**Finding the right thickness of a film with (001) faces for a target mean nearest-neighbour distance of KNaTe (Pnma)**

At what thickness of a film with (001) faces is the mean nearest-neighbour distance of KNaTe (Pnma) equal to 3.2308 Å, within 0.0050 Å? We settle this with PBE calculations in VASP. Only the settings 4.7, 9.4, 14.1 and 18.7 Å can actually be computed here.

Our first calculation is at 9.4 Å, and it gives 3.1772 Å. The value is too low, and one run alone does not show the direction, so we add a run at 4.7 Å. Result: 3.1415 Å. Wrong direction. Going to the other side, at 14.1 Å, we get 3.2113 Å. Still short of the target, so we push on to 18.7 Å, which gives 3.2317 Å. That meets the target, so we stop after four runs.